Which of 12 crystals of space group I-4m2 has a minimum optical phonon frequency of 44.2 cm⁻¹, within 3.0 cm⁻¹? The minimum optical phonon frequency is calculated for one candidate at a time, with PET-OMat-S+D3(BJ) in UPET 0.3.1. Each candidate has a known bulk modulus. These values come from earlier calculations and are listed below.

```
candidate    bulk modulus (GPa)
ZnHg2S3                    61.3
AlIn4As5                   56.7
Al5As2P3                   82.4
AlIn2As2P                  63.5
Al2BAsP2                   99.6
Ti3Pt3SiGe2               165.4
Al2InSbAs2                 60.0
CdHg4Te5                   40.7
AlGa2SbAs2                 62.1
Al5Sb2P3                   71.2
NbAlO4                    173.4
Zn2CdTe2Se                 48.9
```

The choice is guided by earlier results. In crystals of space group I-4m2, a higher bulk modulus mostly comes with a higher minimum optical phonon frequency.

First up: NbAlO4, with a minimum optical phonon frequency of 167.7 cm⁻¹. That is too high. So a crystal with a lower bulk modulus comes next: Zn2CdTe2Se, whose bulk modulus is 48.9 GPa. It gives 41.7 cm⁻¹. It meets the tolerance. This crystal is the answer, found after two runs.